### Target effective electron mass: a search over crystals of four elements

The aim is to find, among 13 crystals of four elements, one with an effective electron mass of 0.39 mₑ ± 0.01 mₑ. Candidates are calculated one by one with PBE in CP2K. The geometries used here come from a prior LDA relaxation.

The minimum direct gap of each candidate is known from earlier calculations:

| candidate | minimum direct gap (eV) |
|---|---|
| K2TaNbO6 (R3m) | 1.97 |
| YScGaN3 (P3m1) | 1.75 |
| K2TaNbO6 (R-3m) | 1.78 |
| Sr2HfPbO6 (Amm2) | 1.77 |
| La2ScAlO6 (P4/mmm) | 2.80 |
| BaSrZr2O6 (Fm-3m) | 3.39 |
| Cs2RbTaO8 (I-42m) | 3.79 |
| LaLuAl2O6 (I-42m) | 3.83 |
| MgCdSn2O4 (P4mm) | 1.30 |
| Sr2HfTiO6 (P4mm) | 2.78 |
| ZrTiGe2O6 (P4mm) | 2.38 |
| ScZnAlO4 (R3m) | 3.42 |
| Na2TaNbO6 (R3) | 2.85 |

In earlier results for crystals of four elements, minimum direct gap and effective electron mass mostly rise together. We pick candidates with this in mind.

We start with Sr2HfTiO6, which gives 0.65 mₑ. The result exceeds the target. We move to K2TaNbO6 (R3m), with a smaller minimum direct gap of 1.97 eV, and get 0.42 mₑ. The linear estimate for the minimum direct gap is about 1.86 eV. K2TaNbO6 (R-3m) comes closest among the remaining candidates, at 1.78 eV. Result: 0.39 mₑ. This crystal matches the target. No further candidates are needed.